### The minimum direct gap of crystals of four elements and a search for a chosen value

The task is to pick, from 12 crystals of four elements, one with a minimum direct gap of 2.580 eV, allowing 0.080 eV either way. The minimum direct gap of each candidate is calculated with WC in GPAW, one at a time. We begin with what earlier calculations tell us: the mean nearest-neighbour distance of every candidate, shown in the table below.

```json
[
  {"candidate": "YScGaN3", "structure": "P3m1", "mean nearest-neighbour distance (Å)": 2.24},
  {"candidate": "Ti2GePbO6", "structure": "P4mm", "mean nearest-neighbour distance (Å)": 1.94},
  {"candidate": "YGa2InO6", "structure": "R3", "mean nearest-neighbour distance (Å)": 2.05},
  {"candidate": "ScInPN", "structure": "P3m1", "mean nearest-neighbour distance (Å)": 2.25},
  {"candidate": "Ba2TiPbO6", "structure": "Fm-3m", "mean nearest-neighbour distance (Å)": 2.18},
  {"candidate": "AlInSbAs", "structure": "Pmm2", "mean nearest-neighbour distance (Å)": 2.58},
  {"candidate": "Li2AgPSe4", "structure": "I-42m", "mean nearest-neighbour distance (Å)": 2.35},
  {"candidate": "BeCd2HgTe4", "structure": "Pmm2", "mean nearest-neighbour distance (Å)": 2.62},
  {"candidate": "GaInB2N4", "structure": "P-42m", "mean nearest-neighbour distance (Å)": 1.75},
  {"candidate": "SrGaGeH", "structure": "P3m1", "mean nearest-neighbour distance (Å)": 2.13},
  {"candidate": "BeSnSeS", "structure": "P3m1", "mean nearest-neighbour distance (Å)": 2.37},
  {"candidate": "ZnCd2SeS2", "structure": "I-4m2", "mean nearest-neighbour distance (Å)": 2.45}
]
```

Earlier results for crystals of four elements show that those with a larger mean nearest-neighbour distance mostly have a smaller minimum direct gap. We used this to guide our choice of candidates. Our first choice is Li2AgPSe4, with a calculated minimum direct gap of 1.458 eV. This is too low, so we next take a crystal with a smaller mean nearest-neighbour distance: YGa2InO6, whose mean nearest-neighbour distance is 2.05 Å. It gives 2.557 eV. This is the crystal we were looking for, so the search ends here after two runs.